**A crystal with a chosen elastic constant C12 among crystals of space group R3m**

Which of these 10 crystals of space group R3m comes to an elastic constant C12 of 53.49 GPa, within 2.00 GPa? Each is calculated in turn with PBEsol+D3 using SIESTA. The candidates and their mean nearest-neighbour distances, as found in earlier calculations, are these:

```
candidate,mean nearest-neighbour distance (Å)
Al2TeSe,2.55
ZnSiN2,1.78
AlTlAsP,2.44
MgGaInSe4,2.53
MgZnSe2,2.47
SiPbCS,2.04
ZnCd3SeS3,2.39
MgCdS2,2.46
In2TeSe,2.74
BiSbSe3,2.87
```

For crystals of space group R3m, previous calculations show a trend: as the mean nearest-neighbour distance rises, the elastic constant C12 mostly falls. A larger mean nearest-neighbour distance therefore suggests a lower elastic constant C12. First comes ZnCd3SeS3, whose elastic constant C12 is 62.61 GPa. To lower the result, we choose MgCdS2, whose mean nearest-neighbour distance of 2.46 Å is larger. The calculation gives 52.35 GPa. Its value matches the target of 53.49 GPa within the tolerance, so this is the crystal the search looked for.